Target: a band gap of 2.24 eV for Ba2Bi2O5 (P2_1/c), to within 0.02 eV. Variable: pressure. Calculations: r2SCAN, VASP. Calculations are available only at 0, 1.5, 3 and 4.5 GPa.

Run 1: 0 GPa, result 2.30 eV. The value from the first run, taken at the outermost setting, was too high. This left one side of the range open, and 1.5 GPa was tried next, with the result 2.20 eV. The search ends without a match. Settings 0 GPa and 1.5 GPa are neighbours and their results enclose 2.24 eV, yet both fall outside the tolerance. Closest: 1.5 GPa, 2.20 eV. Interpolated setting for the target: about 0.9 GPa.